We calculate the minimum direct gap of 11 films with (10-10) faces that contain sulfur one after the other with PBEsol in Quantum ESPRESSO 7.5, until a value lies within 0.05 eV of 1.53 eV. Earlier calculations already provide the mean nearest-neighbour distance for each candidate. These values are:

```
candidate       crystal structure                    film  mean nearest-neighbour distance (Å)
NaS(10-10)                  P-62m                  11.0 Å                               2.4509
CdS(10-10)               wurtzite                   3.6 Å                               2.4426
Zr2HfS6(10-10)              P-3m1                   8.1 Å                               2.4357
Cd3Se2S(10-10)                  –  11 Å, S at the surface                               2.5325
Zn2SeS(10-10)              P6_3mc                  16.8 Å                               2.3181
Cd3Te2S(10-10)                  –  12 Å, S at the surface                               2.6388
Sn3Se2S(10-10)              P-3m1                  10.8 Å                               2.7553
CdPbS2(10-10)                R-3m                   3.5 Å                               2.5075
HgS(10-10)                 P6_3mc                   3.6 Å                               2.3550
Pb4SeS3(10-10)               R-3m                   3.6 Å                               2.6590
ZnS(10-10)               wurtzite                   6.6 Å                               2.2421
```

For films with (10-10) faces that contain sulfur, earlier results indicate that the minimum direct gap is mostly smaller where the mean nearest-neighbour distance is larger. The choice of candidates follows this trend.

The first candidate is Zr2HfS6(10-10), with a minimum direct gap of 0.84 eV. Below target, so the search moves to ZnS(10-10), with a smaller mean nearest-neighbour distance (2.2421 Å), and obtains 2.37 eV. Linear estimate from the last two results: a mean nearest-neighbour distance of about 2.3484 Å. Nearest remaining candidate: HgS(10-10) (2.3550 Å). Result: 0.75 eV. A linear estimate from the last two results points to a mean nearest-neighbour distance near 2.3006 Å. The closest remaining candidate is Zn2SeS(10-10), at 2.3181 Å, with 1.50 eV. With this result the crystal in question is found, after four runs.